This search asks which of 10 films with (11-20) faces has a surface energy of 0.448 J/m² to within 0.080 J/m². Candidates are calculated one by one with PET-OMat-S, using UPET.

From earlier calculations, the candidates have the following mean nearest-neighbour distances.

| candidate | crystal structure | film | mean nearest-neighbour distance (Å) |
|---|---|---|---|
| AlCu(11-20) | R-3m | 5.5 Å | 2.5100 |
| AlN(11-20) | wurtzite | 9.4 Å | 1.8534 |
| MgCdTe2(11-20) | P3m1 | 4.6 Å | 2.7664 |
| CrCuSe2(11-20) | R3m | 5.5 Å | 2.3926 |
| Mg2AsI(11-20) | P3m1 | 8.2 Å | 2.6660 |
| ZrSiC2(11-20) | R3m | 8.2 Å | 1.9448 |
| Nb4C3(11-20) | R-3m | 7.8 Å | 2.1262 |
| CuAgBr2(11-20) | R3m | 6.3 Å | 2.4494 |
| Al2Ga2AsP3(11-20) | R3m | 7.9 Å | 2.3676 |
| Si3GeSnC3(11-20) | P3m1 | 6.7 Å | 1.9439 |

Earlier work on films with (11-20) faces shows that their surface energies mostly fall as their mean nearest-neighbour distances grow, so the mean nearest-neighbour distance of a candidate is a fair guide to its surface energy.

Our first choice is Nb4C3(11-20), with a result of 2.833 J/m². Since the value is too high, we move to MgCdTe2(11-20), which has a larger mean nearest-neighbour distance (2.7664 Å). The result is 0.202 J/m². A straight line through the last two points reaches the target at a mean nearest-neighbour distance near 2.7065 Å. The best match left is Mg2AsI(11-20), with a mean nearest-neighbour distance of 2.6660 Å, which gives 0.398 J/m². This crystal meets the target of 0.448 J/m², so the search stops after three runs.